Target: mean nearest-neighbour distance = 2.888 Å ± 0.030 Å. Candidates: 10 crystals that contain strontium. Method: PW91 in SIESTA 5.4.2, one candidate per run. Known mean atomic mass of the candidates:

```
candidate,structure,mean atomic mass (u)
Sr2ZrTiO6,P4/mbm,41
Sr2Cd5Pd5,P-6m2,106
SrHgPBr,Pmm2,100
Sr2TaAlO6,P4/mmm,48
SrCaPb2O6,P4/mmm,64
SrZr2PbO6,P4/mmm,57
Sr2HfTiO6,I4/m,50
SrLaFeO4,Cmcm,49
Sr2HfSnO6,P4/mmm,57
BaSrZrHfO6,Pmmm,59
```

Among crystals that contain strontium, a higher mean atomic mass has in earlier results mostly gone with a larger mean nearest-neighbour distance. The choice of candidates follows this rule.

1. The first candidate is SrZr2PbO6, with a mean nearest-neighbour distance of 2.257 Å.
2. Too low. Next: Sr2Cd5Pd5, with a higher mean atomic mass (106 u). Result: 2.870 Å.

This crystal is the one sought, and the search ends after two runs.